### Finding the biaxial strain in the (10-10) plane that gives MgCdSn2O6 (R3) a chosen minimum direct gap

We want to know at which biaxial strain in the (10-10) plane the minimum direct gap of MgCdSn2O6 (R3) reaches 3.438 eV, within 0.007 eV. We answer this with HSE06@PBE calculations in GPAW 26.7.0. The structures were not relaxed with the method used for these calculations. They come from an earlier relaxation with PBEsol. Runs are available at -0.75, 0, +0.75 and +1.5 % and at no other settings.

We begin at -0.75 % and obtain 3.454 eV.

With the first run at a limit of the range and its value too high, the remaining choices all lie on one side. The run at 0 % yields 3.433 eV.

That is within the tolerance, and the search stops here, after two runs in total.